Using PBEsol in VASP, we look for the strain along [0001] under uniaxial stress that gives Zr3Hf4N7 (R-3m) a transverse strain of 0.16 %, within 0.03 %. For this question the available settings are -1, -0.5, +0.5 and +1 %, and the answer must be drawn from among them.

A first calculation at +1 % yields −0.29 %. It helps here to recall that a crystal that is stretched in one direction usually shrinks across it. The value obtained so far is too low, so the next run uses +0.5 %, on the side this indicates, and yields −0.15 %. A straight line through the last two runs reaches the target at about −0.61 %. The nearest setting available is −0.5 %, which gives 0.15 %. With this result inside the tolerance, the search is complete. It took three runs.